**Matching a target formation energy within a set of crystals that contain niobium**

The question addressed is which of 14 crystals that contain niobium reaches a formation energy of -0.4680 eV/atom, within 0.1000 eV/atom. The formation energy is obtained candidate by candidate from r2SCAN calculations in the unnamed code.

Earlier calculations provide the mean nearest-neighbour distance for every candidate, as given in the following table.

```
candidate          structure  mean nearest-neighbour distance (Å)
Ta2NbP3                P-3m1                                2.517
Ba2NbFeO6             P4/mmm                                2.150
TiNb2N3                 Cmcm                                2.172
ZrNb3N4                 Pmm2                                2.210
Nb3Cu2                I4/mmm                                2.679
NbW4                    R-3m                                2.750
NbN                  WC type                                2.231
NbPbO3      cubic perovskite                                2.197
TiNbC2              I4_1/amd                                2.185
Sr3Zr2NbO9             P-3m1                                2.207
Sr2NbAlO6             P4/mmm                                2.083
TiNbAl2               P4/mmm                                2.821
SrLaNb2O6              I-42m                                2.156
LiNb2O5                 Pmmn                                1.911
```

For crystals that contain niobium, earlier results indicate that the formation energy is mostly higher where the mean nearest-neighbour distance is larger. This trend is used to choose the next candidate.

The first calculation, for TiNbC2, gives -0.9102 eV/atom. Since the result is too low, the search moves to a larger mean nearest-neighbour distance. The candidate NbN, whose mean nearest-neighbour distance is 2.231 Å, gives -1.3346 eV/atom. The result for NbN moved away from the target, contrary to the rule of thumb. The mean nearest-neighbour distance is evidently not the only factor, and the search continues. As the result falls short of the target, the next candidate should have a larger mean nearest-neighbour distance. Ta2NbP3, at 2.517 Å, is chosen and yields -0.5626 eV/atom. It is thus the crystal that was sought, and the search ends here.